This report tracks a search: we vary the share of La replaced by Y for LaN (rock salt) until its volume per atom reaches 17.8 Å³ within 0.2 Å³, calculating with PBE in VASP. At present the workflow accepts just the settings 0, 25, 50, 75 and 100 %.

At 50 %, the first calculation yields 16.8 Å³.
Since the value is too low and one point gives no direction, we make a second run at 75 %. It yields 15.8 Å³.
A straight line through the last two runs reaches the target at about 25 %. The nearest available setting is 25 %, and it gives 17.8 Å³.
This lies within the tolerance, and the search closes after three runs.

The table below lists all runs described above, in the order in which we made them.

| share replaced (%) | volume per atom (Å³) |
|---|---|
| 50 | 16.8 |
| 75 | 15.8 |
| 25 | 17.8 |